To find the pressure at which the band gap of Ga2InP3 (R3) is 0.899 eV, within 0.010 eV, I ran a series of calculations with PBE in Quantum ESPRESSO 7.5. The settings open to us are 0, 1.5, 3 and 4.5 GPa, and no other values can be run.

My starting point was 0 GPa, and the result there was 0.803 eV. With the first run at the very end of the range and its value too low, there was just one direction left to go. 1.5 GPa came next and gave 0.901 eV. Since this lies within the tolerance, the search was complete after two runs.